Matching the product of resistivity and mean free path of Y (hcp) to a goal through the pressure

We want to find the pressure at which Y (hcp) has a product of resistivity and mean free path of 8.630 ×10⁻¹⁶ Ω m², give or take 0.060 ×10⁻¹⁶ Ω m². To find it, we run PBEsol calculations in the unnamed code. The available settings are limited to 0, 1.5, 3 and 4.5 GPa.

We start at 0 GPa and get 9.837 ×10⁻¹⁶ Ω m². The value from the first run, made at one end of the range of settings, is too high. The remaining candidates all lie on one side of it. Taking 3 GPa next, we get 8.865 ×10⁻¹⁶ Ω m².

That moved toward the target without reaching it. The next run is further on, at 4.5 GPa, and gives 8.629 ×10⁻¹⁶ Ω m². The result is close enough to the target, so we are done after three runs.